## Pressure needed for the target band gap of HfTiO4 (I-4m2)

At which pressure does the band gap of HfTiO4 (I-4m2) come to 2.728 eV, within 0.005 eV? We answer this with MS2 calculations in GPAW. The structures used here had been relaxed with LDA. At present, runs can be done only at 0, 5, 10 and 20 GPa.

At 0 GPa, the first run gives 2.753 eV. Result of the first run: too high, at the end of the range of settings. The search therefore continues on the one remaining side, with 5 GPa, which gives 2.749 eV. Right direction, too short a step. We continue to 10 GPa and get 2.731 eV. The target, 2.728 eV, is met within tolerance. Search complete.